# Which biaxial strain in the (110) plane gives AuIrMo6 (Pm-3) the wanted density

For AuIrMo6 (Pm-3), we look for the biaxial strain in the (110) plane at which the density equals 12.954 g/cm³ to within 0.020 g/cm³. Each run uses PET-OMAD-S in UPET 0.3.1. Only the settings 0, +1, +2 and +3 % can be computed, and the search is restricted to them.

We start at 0 % and obtain 13.087 g/cm³. The value so far is too high. Since stretching a crystal usually lowers its density, the next run moves to +2 %. It gives 12.842 g/cm³. Drawing a straight line through the last two points gives about +1.1 %. The nearest setting we can use, +1 %, yields 12.966 g/cm³. With this, the target is met and the search is complete.